**Crystals that contain thallium: a search on effective electron mass**

This page tracks a search among 14 crystals that contain thallium. The goal is an effective electron mass of 0.172 mₑ, give or take 0.020 mₑ. Candidates are calculated one by one with PBE in VASP 6.6.1.

Earlier calculations give the band gap of each candidate. The table below lists them.

| candidate | band gap (eV) |
|---|---|
| ZnTl2Br4 (P2_1) | 3.55 |
| Tl2CdSnTe4 (I-42m) | 0.43 |
| Zn3AlGa2Tl3O12 (Cm) | 0.50 |
| CsTlPtBr3Cl3 (R3m) | 1.60 |
| LiTlBr2 (P4/mmm) | 1.90 |
| KTl2MoF6 (Fm-3m) | 0.50 |
| GaInTl2Se4 (I-42m) | 0.69 |
| InTl2AuCl6 (P-3m1) | 2.07 |
| LuTlO2 (R-3m) | 1.09 |
| Tl2Cd2I3Cl3 (P-4m2) | 0.76 |
| TlAu3O2 (P-3m1) | 0.72 |
| GaTlTeSe (P4/mbm) | 0.62 |
| InTlSe2 (I4/mcm) | 0.75 |
| AlGaTlP3 (Imm2) | 0.70 |

We pick candidates using earlier results for crystals that contain thallium. In that group, band gaps and effective electron masses mostly rise together. The search begins with TlAu3O2, which gives 0.459 mₑ. Since the value is too high, we look for a smaller band gap. Tl2CdSnTe4 has 0.43 eV. It gives 0.178 mₑ. This is the crystal the search was after. It took two runs to find it.